Among 9 crystals with the hcp structure, which one has a linear thermal expansion coefficient at 300 K of 6 ×10⁻⁶/K, within 1 ×10⁻⁶/K? I find out with PET-OMAD-S calculations in UPET, one crystal at a time.

The table below lists the bulk modulus of each candidate, taken from earlier calculations.

| candidate | bulk modulus (GPa) |
|---|---|
| Ag | 114.75 |
| Sr | 11.73 |
| Ru | 325.69 |
| Lu | 47.54 |
| Be | 119.45 |
| Tc | 275.97 |
| Na | 8.04 |
| Ba | 6.62 |
| Y | 36.13 |

For crystals with the hcp structure, a higher bulk modulus has mostly gone with a smaller linear thermal expansion coefficient at 300 K in earlier results, and this guides my choice.

The first candidate is Tc, and its linear thermal expansion coefficient at 300 K comes out as 8 ×10⁻⁶/K. I need a lower value, so I go to a crystal with a higher bulk modulus. For Ru, with 325.69 GPa, I get 6 ×10⁻⁶/K. This is the crystal I was after, which ends the search.